This page records a search among 12 crystals that contain selenium for a volume per atom of 27.77 Å³, within 0.30 Å³. Each candidate is calculated in turn with PBE in SIESTA.

The table below gives the known mean atomic mass of every candidate.

```
candidate            mean atomic mass (u)
LiInSe2 (R-3m)                         70
Mg4Te3Se (I-42m)                       70
SiSn3Se8 (Immm)                        85
SrZnTeSe (R3m)                         90
Mg2Zn2SeS3 (P3m1)                      44
Na3SbSe2S2 (Fmm2)                      52
Mg3ZnSe4 (R-3m)                        57
Ag3SbSe3 (R3c)                         97
NaLiAl2Se4 (P4/mmm)                    50
GeSb2Se4 (I-4m2)                       90
Na2SeO4 (Fddd)                         27
Zn2SeS (P3m1)                          60
```

The candidates were chosen with the help of a trend seen in earlier results for crystals that contain selenium: where the mean atomic mass is higher, the volume per atom is mostly larger as well.

First, NaLiAl2Se4 is tried, giving 19.91 Å³. Since the value is too low, a higher mean atomic mass is looked for. SrZnTeSe (90 u) is chosen and gives 27.69 Å³. The target of 27.77 Å³ is met within the tolerance, so this crystal is the one that was looked for.